The mean nearest-neighbour distance of Y2Sc3Al2N7 (R3m) should come to 2.2116 Å, within 0.0009 Å. The biaxial strain in the (0001) plane that achieves this is sought with PBEsol in Quantum ESPRESSO 7.5. Runs are possible only at -0.5, 0, +0.5 and +1 %.

A first calculation at 0 % returns 2.2172 Å.
The value so far is too high. Since stretching a crystal usually moves its atoms apart, the next setting is -0.5 %. It gives 2.2111 Å.
Here the search ends, since the result is within the tolerance.
Exactly 2.2116 Å lies at about -0.459 %, interpolating between runs.